At which strain along [001] under uniaxial stress does the density of Ta2W2Si5Ge3 (Pm) reach 10.41 g/cm³, within 0.01 g/cm³? This is answered here by calculations with PBEsol in GPAW 26.7.0. The runs were limited to 0, +1.2, +2.4 and +3.6 %, and any answer has to be chosen from among these settings.

Run one is made at +2.4 %. It gives 10.23 g/cm³.

Because stretching a crystal usually lowers its density, a result that is too low tells us which side to search on. The next run uses +1.2 % and gives 10.32 g/cm³.

Drawing a straight line through the last two points gives about 0.0 % for the target. The nearest setting we can use is 0 %. It gives 10.41 g/cm³.

This is close enough to 10.41 g/cm³ to stop, after three runs in total.